# The volume per atom of Li3Ga (Fm-3m) as a function of strain along [111] under uniaxial stress

The question is this. At which strain along [111] under uniaxial stress does the volume per atom of Li3Ga (Fm-3m) reach 15.899 Å³, within 0.010 Å³? We answer it with calculations using PBE in VASP 6.6.1. The available settings are limited to -1, -0.5, 0, +0.5 and +1 %. Other settings cannot be computed.

The first run, at 0 %, gives 16.002 Å³. Here the result is too high. Since stretching a crystal usually gives it more volume, we can tell where to look rather than guess. The next run uses −0.5 %, and it yields 15.940 Å³. A straight line through the last two runs reaches the target at about −0.83 %. The nearest available setting is −1 %, which gives 15.876 Å³. No available setting meets the target. Between the neighbours −1 % and −0.5 % the result crosses 15.899 Å³, but both miss it by more than the tolerance. The nearer one is −1 %, which gives 15.876 Å³. Drawing a straight line between them, we would expect the target at about −0.82 %.

The runs described so far are gathered below. Each row is one run, listed in the order in which it was made.

<table>
<tr><th>strain (%)</th><th>volume per atom (Å³)</th></tr>
<tr><td>0</td><td>16.002</td></tr>
<tr><td>−0.5</td><td>15.940</td></tr>
<tr><td>−1</td><td>15.876</td></tr>
</table>